Task: find which of 8 crystals that contain selenium has an effective hole mass of 0.16 mₑ, within 0.02 mₑ. The effective hole mass is calculated for one candidate at a time with LDA in FLEUR MaX-R8.1. The crystal structures were relaxed with PBE beforehand.

For each candidate, the band gap from earlier calculations is as follows.

```
candidate	structure	band gap (eV)
CdPbTeSe	P3m1	0.659
Zn4TeSe2S	I-4	0.915
Pb3SeS2	P3m1	0.830
Mg3Te2Se	P3m1	1.615
Li4SeS	R-3m	2.825
TlBiTeSe	C2/m	0.300
Mg2Cd2TeSe3	P3m1	0.667
MgCd2TeSe2	P3m1	0.430
```

Among crystals that contain selenium, a larger band gap has mostly gone with a larger effective hole mass in earlier results, and the search uses this to choose the next candidate.

Starting with CdPbTeSe, the calculated effective hole mass is 0.40 mₑ. The value exceeds the target. Next is TlBiTeSe, which has a smaller band gap (0.300 eV). Result: 0.16 mₑ. The value agrees with 0.16 mₑ within tolerance, which identifies this crystal as the one being searched for.